Selecting among crystals of three elements a crystal with a chosen mean nearest-neighbour distance

We wish to identify which of 10 crystals of three elements comes within 0.0300 Å of a mean nearest-neighbour distance of 2.4094 Å. Each candidate is calculated separately in MACE 0.3.16 with MACE-MPA-0. The table below gives the mean atomic mass of each candidate, which is known in advance.

```
candidate  structure  mean atomic mass (u)
PbSb2Te4       I-4m2                   137
Cd2AsCl         R-3m                    84
YAl2N3          Immm                    31
BePbN2         I-42d                    61
VFeAs2        Pmn2_1                    64
Zn2SnO3       P6_3mc                    50
AlInSe2         Pmmn                    75
Fe6CoNi       P4/mmm                    57
VCrS4         P222_1                    39
Si5Ge2Sn          Pm                    51
```

It helps to know a trend seen in earlier results for crystals of three elements: a higher mean atomic mass usually comes with a larger mean nearest-neighbour distance. We rely on this trend when picking candidates.

We begin with PbSb2Te4. Its mean nearest-neighbour distance comes out as 3.0531 Å. We are above the target, so we look for a lower mean atomic mass. The choice falls on Cd2AsCl, with 84 u, which gives 2.8480 Å. Because this is too high, the next run is for Zn2SnO3, a crystal with a lower mean atomic mass (50 u). It yields 2.0524 Å. The last two results define a straight line, which reaches the target at a mean atomic mass of approximately 65 u. The remaining candidate nearest to this is VFeAs2, with 64 u, and it gives 2.4080 Å. Its value matches the target of 2.4094 Å within the tolerance, so this crystal is the one we sought.